The aim is the share of In replaced by Al at which the lattice parameter b of Y2Sc3In3N8 (Pmm2) comes to 4.70 Å, within 0.01 Å. The runs use r2SCAN in the unnamed plane-wave code. Only the settings 0, 33.3, 66.7 and 100 % can be computed.

A first calculation at 33.3 % returns 4.66 Å. One run cannot show the direction for a value below the target. A run at 100 % is added and gives 4.58 Å. The direction was wrong. At 0 %, on the other side, the value is 4.70 Å. This matches the target within the tolerance. The search ends here, after three runs.